A search among films with (11-20) faces for a given electron affinity

We look for a crystal among 12 films with (11-20) faces whose electron affinity is 2.799 eV, to within 0.090 eV. Each candidate is calculated in turn with HSE06, using the unnamed code. The geometries were taken from an earlier relaxation with r2SCAN. Earlier calculations provide the band gap for every candidate, as summarised below.

| candidate | crystal structure | film | band gap (eV) |
|---|---|---|---|
| HgGeS(11-20) | P3m1 | 8.9 Å | 1.060 |
| LaYO3(11-20) | P-3m1 | 3.8 Å | 3.850 |
| Si5C3(11-20) | P3m1 | 6.3 Å | 0.180 |
| Si6GeC(11-20) | R3m | 3.7 Å | 1.073 |
| LiNbO2(11-20) | P6_3/mmc | 5.7 Å | 0.669 |
| SnPbSe2(11-20) | R-3m | 4.3 Å | 1.830 |
| MnNiF6(11-20) | R-3 | 12.4 Å | 0.466 |
| NaCoO2(11-20) | R-3m | 8.7 Å | 2.546 |
| Si2GeSn(11-20) | R3m | 10.3 Å, H-capped | 1.642 |
| GaAlN2(11-20) | R3m | 7.8 Å | 3.138 |
| Al3InBAs5(11-20) | R3m | 5.9 Å | 0.610 |
| AlInP2(11-20) | R3m | 8.0 Å | 2.110 |

In earlier results for films with (11-20) faces, crystals with a larger band gap were mostly found to have a smaller electron affinity. This is taken into account when selecting the next candidate.

1. The first candidate is Si6GeC(11-20), and its electron affinity comes out as 4.313 eV.
2. This is too high, so a crystal with a larger band gap is next: AlInP2(11-20), whose band gap is 2.110 eV. It gives 3.837 eV.
3. That is above the target, so we choose NaCoO2(11-20), whose band gap of 2.546 eV is larger. It gives 2.372 eV.

The search ends here without a match. Based on the results so far and the rule that guided the search, the wanted crystal should have a band gap between 2.110 eV and 2.546 eV, but none of the untried candidates falls in that range. The closest result came from NaCoO2(11-20), at 2.372 eV.